Identifying a crystal with the required band gap from among crystals of space group R-3m that contain hydrogen

We require a crystal, from 10 crystals of space group R-3m that contain hydrogen, whose band gap is 1.66 eV (tolerance 0.30 eV). Each candidate is calculated in turn with VASP 6.6.1 at the r2SCAN level.

Previous calculations provide the formation energy for each candidate, as follows.

| candidate | formation energy (eV/atom) |
|---|---|
| ZrHfH4 | -0.585 |
| Sc3GaH12 | -0.112 |
| AgHF2 | -1.408 |
| LiHF2 | -2.491 |
| AlGa3H12 | 0.157 |
| NaHF2 | -2.408 |
| TiZnH6 | 0.297 |
| Cu2H3ClO3 | -0.869 |
| Cu2H3IO3 | -0.759 |
| KHF2 | -2.419 |

In crystals of space group R-3m that contain hydrogen, earlier calculations show the band gap tending to be smaller when the formation energy is higher. Candidates are chosen with this in mind.

Cu2H3ClO3 was calculated first and gives 0.00 eV. This is below the target, so a crystal with a lower formation energy was chosen next: AgHF2, whose formation energy is -1.408 eV/atom. It gives 1.93 eV. The result lies within tolerance of the target of 1.66 eV, so the search closes with this crystal.